To find which of 15 crystals that contain zinc reaches a band gap of 4.951 eV, to within 0.100 eV, the candidates go through HSEsol calculations in VASP one at a time. Before these calculations, the crystal structures were relaxed with PBEsol.

The following table lists the known mean atomic mass of each candidate.

| candidate | structure | mean atomic mass (u) |
|---|---|---|
| ZnGeAsP | P3m1 | 60.98 |
| ZnGeO2 | Pmc2_1 | 42.50 |
| MgZnNF | P-6m2 | 30.67 |
| ZnHgTeSe | R3m | 118.14 |
| ZnS | P6_3mc | 48.72 |
| ZnCu2GeS4 | I-42m | 49.17 |
| ZnCdAsCl | P-6m2 | 72.04 |
| MgZn5Se3S3 | Pm | 57.02 |
| MgZn3S4 | P3m1 | 43.59 |
| ZnSe | rock salt | 72.18 |
| Zn3BeSeS3 | P3m1 | 47.54 |
| Zn2TeSe | P-4m2 | 84.33 |
| Zn6Se5S | P3m1 | 68.27 |
| MgZn2CdTe4 | P3m1 | 97.23 |
| Mg3ZnO4 | C2/m | 25.29 |

Among crystals that contain zinc, a higher mean atomic mass has mostly gone with a smaller band gap in earlier results, and the search uses this to pick candidates.

For ZnGeAsP, the first candidate, the result is 0.000 eV.

The value is below the target, so the next choice is Mg3ZnO4, with a lower mean atomic mass of 25.29 u, and it gives 5.003 eV.

This crystal meets the target, and the search stops here.